Among 11 point defects in crystals that contain phosphorus, we look for a gap between filled and empty levels of 0.6 eV, within 0.1 eV, and run HISS in the unnamed plane-wave code on one candidate at a time.

Previous calculations supply the change in volume per atom for each candidate, listed here.

```
candidate    crystal structure                      defect  change in volume (%)
MgSnAsP             I2_12_12_1  Ge-doped, cell of 32 atoms                   0.5
Ca3Zn2Cu2P4              P-3m1  Sb-doped, cell of 33 atoms                   2.7
AlP                zinc blende                    12.5% Br                   3.9
Na3InP2O8                 C2/m  Se-doped, cell of 42 atoms                   4.8
Cu3PSe4                  I-42m  Mo-doped, cell of 40 atoms                   1.0
In4CdP4S                   R3m  Ge-doped, cell of 40 atoms                  −0.5
In7As4P3                    R3  Si-doped, cell of 28 atoms                   0.6
AlGaPN                  Pmn2_1                    12.5% Mn                  −0.3
Ga3B4P7                  I-4m2                      25% Al                   8.6
GaP                zinc blende                      25% Na                   4.3
Mg2InPN4                Pmn2_1  Hg-doped, cell of 64 atoms                   0.6
```

Earlier results for point defects in crystals that contain phosphorus show that those with a larger change in volume per atom mostly have a larger gap between filled and empty levels. This guides the choice of candidates. Ge-doped MgSnAsP comes first and gives 0.9 eV. Since the value lies above the target, we choose a smaller change in volume per atom and calculate AlGaPN with 12.5% Mn (−0.3 %), which gives 0.5 eV. This crystal meets 0.6 eV, and the search concludes.